## Crystals that contain chlorine: a search on formation energy

Target: a formation energy of −1.8097 eV/atom, within 0.0500 eV/atom. The candidates are 10 crystals that contain chlorine. We run PBEsol calculations in CP2K 2026.2, one crystal after another.

We already have volumes per atom for all candidates from earlier calculations. They are listed below.

| candidate | structure | volume per atom (Å³) |
|---|---|---|
| SrTaP2Cl | Ima2 | 22.974 |
| Cu2ICl | R-3m | 19.291 |
| Rb4HCl3 | Imma | 33.357 |
| Cs4TiGeCl12 | R-3m | 30.164 |
| Rb2SnPbCl6 | P4/m | 33.415 |
| Cs4ZrGeCl12 | R-3m | 30.839 |
| Mg3PCl3 | Pm-3m | 20.070 |
| CsSnBrCl2 | P4/mmm | 36.612 |
| CsClO4 | P4_2/nmc | 20.346 |
| Cs4HfGeCl12 | R-3m | 30.742 |

Earlier results for crystals that contain chlorine show a trend. Those with a larger volume per atom mostly have a lower formation energy. We use this to guide the choice.

The first candidate is SrTaP2Cl. Its formation energy comes out as −1.0030 eV/atom. The result is above the target. The next candidate should have a larger volume per atom. We take Cs4ZrGeCl12, whose volume per atom is 30.839 Å³, and get −1.8256 eV/atom. This crystal matches the target within the tolerance. The search is done.